The task is to find, among 13 crystals that contain silicon, one with a band gap of 0.817 eV ± 0.090 eV. Candidates are calculated one after another with WC in Quantum ESPRESSO 7.5. Structural relaxation was not part of these runs. It had been done before, with r2SCAN. As a guide, the mean atomic mass of each candidate, already known, is listed in the following table.

```
candidate           mean atomic mass (u)
TiMoSiC3 (P3m1)                     34.7
SiGe4Sn (P3m1)                      72.9
CoPt6IrSi8 (Cm)                    102.9
Zn2Si2GeO8 (C2/m)                   29.8
Si3GeSn2N8 (Pm)                     36.2
Si2Ge3Sn (P3m1)                     65.5
Na2HgSiO4 (C222_1)                  42.3
Si3Ge (P-4m2)                       39.2
SiO2 (P6_222)                       20.0
PdPt2IrSi4 (Pm)                    100.1
Ca3SiSe (P3m1)                      45.5
SiC (zinc blende)                   20.0
Cu2SiO4 (I-42m)                     31.3
```

In earlier results for crystals that contain silicon, those with a higher mean atomic mass mostly had a smaller band gap. This trend is used to decide which candidate to try next.

1. We start with SiGe4Sn. Its band gap comes out as 0.000 eV.
2. The result lies below the target, which points to a lower mean atomic mass. The next candidate is Si2Ge3Sn, with 65.5 u, and it gives 0.000 eV.
3. Since the value is too low, the next crystal should have a lower mean atomic mass. The choice is Ca3SiSe, at 45.5 u, and it yields 0.759 eV.

This crystal is the one that was looked for, so the search ends here.